Choosing pressure to set the Poisson's ratio of HfO2 (P4_2/nmc)

Using PBEsol in Quantum ESPRESSO, I look for the pressure at which HfO2 (P4_2/nmc) reaches a Poisson's ratio of 0.318, within 0.001. Available settings: 0, 2.5, 5 and 7.5 GPa. Calculations at other settings are not possible.

At 7.5 GPa, the result is 0.316. My first run used the setting at one end of the range, and its result came out too low. That leaves only settings on one side, so I ran 2.5 GPa next, which gives 0.321.

The linear estimate from the last two runs is about 5.5 GPa. I run the closest setting, 5 GPa, and get 0.318. The value is close enough to 0.318, so I end the search after three runs.